A worked example: strain along [010] under uniaxial stress and the volume per atom of Zr2TiTaSi4 (Pmm2)

Here we search for one setting. What strain along [010] under uniaxial stress brings the volume per atom of Zr2TiTaSi4 (Pmm2) to 16.233 Å³? We accept any result within 0.005 Å³. The runs use UPET with PET-OMAD-S. Runs are possible at 0, +0.8, +1.6 and +2.4 %, and at no other setting.

We start at 0 %. The result is 16.198 Å³.

So far the value is too low. Since stretching a crystal usually gives it more volume, the search moves to +1.6 %. That run gives 16.263 Å³.

Draw a straight line through the last two runs. It reaches the target at about +0.86 %. The nearest available setting is +0.8 %. It gives 16.231 Å³.

This is within the tolerance, and the search ends. In total we made three runs.